The biaxial strain in its plane at which the electron affinity of GaTe (single layer) reaches 3.986 eV, within 0.030 eV, is determined from calculations with PBEsol in VASP. Runs are possible at 0, +1.5, +3 and +6 % only, and no other settings were considered.

A first run at 0 % gives 3.820 eV. Since the value at the extreme setting used first was too low, the search was continued on the only remaining side, with +1.5 %. A value of 3.876 eV was obtained. The last two runs define a straight line that meets the target near +4.4 %. The closest setting that can be used is +3 %, which gives 4.047 eV. Neither +1.5 % nor +3 % gives a result within the tolerance of the target, although these neighbouring settings bracket 3.986 eV. The closest result is that of +3 %, 4.047 eV. By linear interpolation, the target would be reached at about +2.5 %.